**Looking through films that contain tungsten for the right density of states near the Fermi level**

We have 9 films that contain tungsten and want one whose density of states near the Fermi level is 0.53 states/eV per atom, give or take 0.02 states/eV per atom. The density of states near the Fermi level is calculated with PBEsol in Quantum ESPRESSO 7.5, one candidate at a time.

Earlier calculations already give the mean nearest-neighbour distance of each candidate, listed below.

```
candidate,crystal structure,film,mean nearest-neighbour distance (Å)
WMoO4(100),Cmmm,10.5 Å,1.94
TiW4(010),Fmmm,4.5 Å,2.59
TiWSi2(100),Imm2,9.3 Å,2.51
WMo2Si2Ge4(001),C2/m,6.2 Å,2.58
Ta2W2Mo3(110),C2/m,13.1 Å,2.66
Ta2W3(010),Fmmm,6.8 Å,2.72
NbW(010),Cmme,6.8 Å,2.73
W2Mo5(0001),R-3m,19.0 Å,2.64
IrWO4(100),P-42_1m,4.6 Å,1.88
```

In earlier results for films that contain tungsten, those with a larger mean nearest-neighbour distance have tended to show a higher density of states near the Fermi level, and we use that to choose the next candidate.

The first candidate is Ta2W2Mo3(110), and it gives 0.69 states/eV per atom. Too high. Going to a smaller mean nearest-neighbour distance, we tried TiWSi2(100) (2.51 Å) and got 0.53 states/eV per atom. This crystal meets the target of 0.53 states/eV per atom, which completes the search.